Search over the biaxial strain in the (001) plane for a desired volume per atom of SiGeO4 (Cc)

Which biaxial strain in the (001) plane gives SiGeO4 (Cc) a volume per atom of 15.28 Å³, within 0.04 Å³? To find out, we ran revPBE calculations in SIESTA 5.4.2 at several settings. Only the settings -1.6, -0.8, 0, +0.8 and +1.6 % were available for the runs.

The first run, at 0 %, gives 15.69 Å³. Because stretching a crystal usually gives it more volume, a result that is too high tells us which side of the range to try next. We therefore choose −0.8 % and obtain 15.49 Å³. Drawing a straight line through the two most recent points gives roughly −1.64 % for the target. The closest setting we can use is −1.6 %, and it yields 15.28 Å³. This is within the tolerance of the target, so the search ends here.